**Ge2As2Te5 (P-3m1): setting the band gap with the strain along [11-20] under uniaxial stress**

We want to find the strain along [11-20] under uniaxial stress at which Ge2As2Te5 (P-3m1) has a band gap of 0.245 eV, give or take 0.008 eV. To find it, we run r2SCAN+rVV10 calculations in the unnamed plane-wave code. The available settings are limited to -2.25, -1.5, -0.75 and 0 %.

Our first try is at 0 %, which gives 0.302 eV. The value from the first run, made at one end of the range of settings, is too high. The remaining candidates all lie on one side of it. Taking -0.75 % next, we get 0.268 eV.

A straight line through the last two runs reaches the target at about -1.26 %. The nearest setting available is -1.5 %, which gives 0.229 eV. The target of 0.245 eV sits between the results for -1.5 % and -0.75 %, two neighbouring settings, but neither comes within the tolerance. The search therefore ends with no setting found. The closer result belongs to -1.5 % at 0.229 eV, and a straight line between the two gives about -1.19 % as the point where the target would be met.